## Steering MgZnO2 (P-4m2) towards a target band gap through the share of Mg replaced by Cd

The aim here is to find the share of Mg replaced by Cd at which MgZnO2 (P-4m2) has a band gap of 0.42 eV, give or take 0.10 eV, using calculations with r2SCAN+D3(BJ)-ATM in the unnamed plane-wave code. Before any of these values were calculated, the structures were relaxed using PBE. Only certain settings are open to the calculations here, namely 0, 33.3, 66.7 and 100 %.

A first calculation at 0 % comes out at 2.41 eV. The search began at an extreme setting, and the result came out too high. That leaves settings on one side only. Trying 33.3 % next gives 1.58 eV. A straight line through the last two runs reaches the target at about 80 %. The nearest available setting is 66.7 %, which gives 0.95 eV. The linear estimate from the two latest runs is about 95 %. Running at 100 %, the nearest possible setting, gives 0.36 eV. Close enough to the target of 0.42 eV, that result ends the search.